**Matching a target net spin moment per atom within crystals that contain cobalt**

The question is which of 13 crystals that contain cobalt has a net spin moment per atom of 0.953 μB, within 0.070 μB. The net spin moment per atom is calculated with LAK in VASP, one candidate at a time. The crystal structures had been relaxed with PBEsol before these calculations. The density of states near the Fermi level of each candidate is known from earlier calculations. The values are listed below.

| candidate | structure | DOS within 0.2 eV of the Fermi level (states/eV per atom) |
|---|---|---|
| Co2Ru2Si3Ge | Pm | 0.41 |
| Co3NiCu3Ag | P-6m2 | 0.59 |
| CoAg | Cmmm | 0.47 |
| Fe4Co2NiPt | Amm2 | 0.64 |
| Ca2CoAg | P4/mmm | 0.65 |
| Co3RuSi4 | R3 | 0.29 |
| Al2CoCu2 | R3m | 0.35 |
| MnCo2Pt | Pmmm | 0.90 |
| CoCu3 | R-3m | 0.40 |
| CoPd | WC type | 0.86 |
| Fe3CoNiPt | Pm | 0.50 |
| Co3Ir | R-3m | 0.73 |
| Ti2CoNiO6 | R3 | 0.69 |

For crystals that contain cobalt, earlier results link the density of states near the Fermi level to the net spin moment per atom. A higher density of states near the Fermi level mostly means a larger net spin moment per atom. Candidates are chosen accordingly.

The search starts with CoCu3. The calculated net spin moment per atom is 0.475 μB. The last result is too low. A crystal with a higher density of states near the Fermi level is next. This is Fe3CoNiPt, with a density of states near the Fermi level of 0.50 states/eV per atom. It gives 1.918 μB. The last two results define a straight line. It reaches the target near a density of states near the Fermi level of 0.43 states/eV per atom. Co2Ru2Si3Ge is the nearest candidate left, at 0.41 states/eV per atom. It gives 0.254 μB. A linear estimate from the last two results gives a density of states near the Fermi level of about 0.45 states/eV per atom. The closest remaining candidate is CoAg, with 0.47 states/eV per atom. Its result is 0.947 μB. This crystal matches the target of 0.953 μB. The search is complete after four runs.